# A search over films with (010) faces for a chosen ionisation energy

Our goal is a crystal with an ionisation energy of 4.81 eV, within 0.20 eV, among 11 films with (010) faces. With BLYP in SIESTA, we calculate one candidate at a time until we find one. All calculations start from structures that were relaxed with PBEsol in a previous step. The table below lists the band gap of every candidate, taken from earlier calculations.

```
candidate       crystal structure    film  band gap (eV)
GeSnO4(010)                  Cmmm   9.8 Å            0.8
Na2MnCl4(010)                Pbam  17.6 Å            1.8
TaNO(010)                  P2_1/c   7.5 Å            0.7
ScAlN2(010)                  C2/m   6.0 Å            1.4
ZrHfO4(010)                  Pmmn   7.1 Å            3.5
YTaO4(010)                   P2/c  16.3 Å            4.1
Ga3SbAs2(010)                  Cc   7.1 Å            0.9
Sc3AlN4(010)                 C2/m   7.7 Å            0.6
Ta2WMoN4(010)                  Cm   6.1 Å            0.2
Sc2AlInN4(010)                 Cm   7.8 Å            0.5
ZrTiPb2O6(010)               Amm2   8.0 Å            2.8
```

Earlier results for films with (010) faces show that those with a larger band gap mostly have a higher ionisation energy, and we use this to guide the choice of candidates.

We begin the search with YTaO4(010), obtaining an ionisation energy of 7.23 eV. Since we are above the target, the next candidate should have a smaller band gap. We choose Na2MnCl4(010), whose band gap is 1.8 eV, and get 4.79 eV. This is the crystal we wanted, found after two runs.